# Finding the biaxial strain in its plane at which InTe (single layer) reaches a target ionisation energy

The question addressed here is which biaxial strain in its plane brings the ionisation energy of InTe (single layer) to 5.435 eV, to within 0.008 eV, and it is answered by a series of PBE calculations with Quantum ESPRESSO. Runs are available at -1, 0, +1 and +2 % and at no other setting.

The search opens with a run at 0 %, which gives 5.417 eV.

This value is too low, and since a single run does not show which way to go, a second run is made at -1 %. It gives 5.459 eV. Since -1 % and 0 % are adjacent settings whose results bracket the target of 5.435 eV, and neither result falls within the tolerance, the search closes without success. The best available choice is 0 %, at 5.417 eV, and the straight line joining the two results meets the target at about -0.4 %.